The aim is to find the biaxial strain in the (010) plane at which the density of states near the Fermi level of HfNbCo4Si4 (Cmmm) reaches 0.635 states/eV per atom, within 0.007 states/eV per atom. Calculations with PBE in VASP are used to answer this. The choice is limited to 0, +0.8, +1.6 and +2.4 %, because runs were possible only at these settings.

We start at 0 %, which gives 0.500 states/eV per atom. With the first run at the limit of the range and its value too low, only the settings on the far side were left to try. +0.8 % came next and gave 0.537 states/eV per atom. From a straight line through the last two runs, the target should be reached near +2.92 %. The run at +2.4 %, the nearest available setting, gives 0.631 states/eV per atom. This is within the tolerance, so the search ended after three runs.